**Strain along [0001] under uniaxial stress required for a target effective hole mass in Li2TaCo3O8 (R-3m)**

Which strain along [0001] under uniaxial stress brings the effective hole mass of Li2TaCo3O8 (R-3m) to 2.76 mₑ, within 0.02 mₑ? PBE calculations in SIESTA are made at several settings to find out. The crystal structures were relaxed beforehand with PBEsol. The available settings are limited to -2, -1, 0, +1 and +2 %.

At 0 %, the first result is 2.60 mₑ. The value is below the target. To find the direction, a second run is made at +1 %, giving 2.47 mₑ. A linear estimate from the last two results puts the target near -1.2 %. The closest setting is -1 %, which gives 2.68 mₑ. A straight line through the last two runs reaches the target at about -1.8 %. The nearest available setting, -2 %, gives 2.77 mₑ. This is within the tolerance. The search ends after four runs.